Finding the biaxial strain in the (001) plane that gives CoSi2 (fluorite) the wanted mean nearest-neighbour distance

The goal is a mean nearest-neighbour distance of 2.328 Å for CoSi2 (fluorite), within 0.001 Å. We change the biaxial strain in the (001) plane and calculate the mean nearest-neighbour distance with RPBE, using SIESTA 5.4.2. The available settings are -2, -1, 0, +1 and +2 %. No other values can be used.

At 0 %, the first run gives 2.338 Å.

The current value is too high. Because stretching a crystal usually moves its atoms apart, the next setting is -1 %. This run gives 2.332 Å.

From the last two runs, a straight line points to about -1.7 %. We use -2 %, the nearest available setting. The result is 2.328 Å.

The result is within the tolerance. The search is done.

All runs are collected in the following table, in the order in which they were made.

| strain (%) | mean nearest-neighbour distance (Å) |
|---|---|
| 0 | 2.338 |
| -1 | 2.332 |
| -2 | 2.328 |